The question in this section is which of 12 crystals of space group I-4 has an effective hole mass of 2.03 mₑ, to within 0.07 mₑ. The effective hole mass was calculated one candidate at a time with GLLB-SC in GPAW 26.7.0. The crystal structures had already been relaxed with PBEsol before these calculations were done. Earlier calculations give the band gap for every candidate, as shown in the following table.

| candidate | band gap (eV) |
|---|---|
| LiZnPO4 | 7.4 |
| Al2HgTe4 | 1.9 |
| AlInCdTe4 | 2.0 |
| AlGaCu2Se4 | 1.7 |
| Si4GeC5 | 2.6 |
| Si4PbC5 | 3.2 |
| CdHgSnTe4 | 0.5 |
| HfGe5N8 | 2.7 |
| Si4SnC5 | 2.9 |
| CdGePbTe4 | 0.6 |
| Zn5Te4Se | 2.1 |
| HfTiS4 | 3.0 |

In earlier results for crystals of space group I-4, the band gap and the effective hole mass mostly rise together, with a larger band gap going with a larger effective hole mass, and this guided the choice. The search started with AlGaCu2Se4, giving an effective hole mass of 0.31 mₑ. The value is below the target, so the next candidate has a larger band gap. This is HfTiS4 (3.0 eV), which gives 2.07 mₑ. As this falls within the tolerance, this crystal is the one sought, and no further crystals were examined.